## Selecting one of the films that contain oxygen by its band gap

The problem is to find which of 9 films that contain oxygen has a band gap of 4.20 eV, within 0.20 eV. The band gap is calculated with PBEsol in the unnamed code, for one candidate at a time.

The table below lists the mean nearest-neighbour distance of the candidates, as obtained in earlier calculations.

```json
[
  {"candidate": "Lu2Si2O7(110)", "crystal structure": "C2/m", "film": "5.3 Å", "mean nearest-neighbour distance (Å)": 1.73},
  {"candidate": "SiGeO4(100)", "crystal structure": "P2_1", "film": "4.3 Å", "mean nearest-neighbour distance (Å)": 1.65},
  {"candidate": "BeO(101)", "crystal structure": "P4_2/mnm", "film": "4.6 Å", "mean nearest-neighbour distance (Å)": 1.52},
  {"candidate": "GaCuO2(10-10)", "crystal structure": "R-3m", "film": "6.0 Å", "mean nearest-neighbour distance (Å)": 1.83},
  {"candidate": "Cd2Ag3BiO6(010)", "crystal structure": "C2/m", "film": "10.1 Å", "mean nearest-neighbour distance (Å)": 2.09},
  {"candidate": "Al2Ga2SiO8(001)", "crystal structure": "C2/m", "film": "22.4 Å", "mean nearest-neighbour distance (Å)": 1.78},
  {"candidate": "AlAsN2O(010)", "crystal structure": "Cc", "film": "5.8 Å", "mean nearest-neighbour distance (Å)": 1.72},
  {"candidate": "YWO4(010)", "crystal structure": "Cmmm", "film": "6.9 Å", "mean nearest-neighbour distance (Å)": 2.00},
  {"candidate": "IrO2(110)", "crystal structure": "I4_1/amd", "film": "8.2 Å", "mean nearest-neighbour distance (Å)": 1.92}
]
```

Since earlier results for films that contain oxygen show that a larger mean nearest-neighbour distance mostly accompanies a smaller band gap, we let the mean nearest-neighbour distance guide the choice.

Starting with AlAsN2O(010), we obtain 1.79 eV. Since the value is too low, the next candidate should have a smaller mean nearest-neighbour distance. We choose BeO(101) (1.52 Å), which gives 5.34 eV. The value lies above the target, which points to a crystal with a larger mean nearest-neighbour distance. For SiGeO4(100), with 1.65 Å, the result is 4.28 eV. The result matches the target of 4.20 eV within the tolerance, so this is the crystal we were looking for.